Calculations with HSE06 in VASP 6.6.1, done one candidate at a time, were used to find which of 12 films that contain phosphorus has an ionisation energy of 5.44 eV, within 0.04 eV. All calculations use structures relaxed previously with r2SCAN. Earlier calculations give the following band gaps for the candidates:

| candidate | crystal structure | film | band gap (eV) |
|---|---|---|---|
| RhPSe(001) | P2_13 | 11.6 Å | 0.69 |
| OsP2(010) | Pnnm | 14.7 Å | 1.24 |
| B3P2N(100) | Imm2 | 9.0 Å | 1.99 |
| Al2In2P3N(11-20) | P3m1 | 7.7 Å | 1.93 |
| AlInP2(100) | Pmn2_1 | 8.0 Å | 2.67 |
| Al5SbAs2P2(010) | Imm2 | 6.0 Å | 0.39 |
| Al2PN(11-20) | R3m | 3.5 Å | 3.62 |
| AlGaIn2P4(010) | Cm | 10.0 Å | 1.79 |
| AlIn2SbP2(010) | Imm2 | 10.7 Å | 1.05 |
| AlIn2P2N(11-20) | P3m1 | 3.8 Å | 2.77 |
| Al4Sb2AsP(010) | Cm | 10.4 Å | 1.14 |
| GaInP2(11-20) | P3m1 | 6.0 Å | 1.79 |

Previous results for films that contain phosphorus say that a larger band gap mostly means a higher ionisation energy, at least within this group. The search relies on that. I started with B3P2N(100). Result: 6.18 eV. Too high, so next a crystal with a smaller band gap: RhPSe(001) (0.69 eV), which gives 5.46 eV. This crystal meets the target within the tolerance. Total: two runs.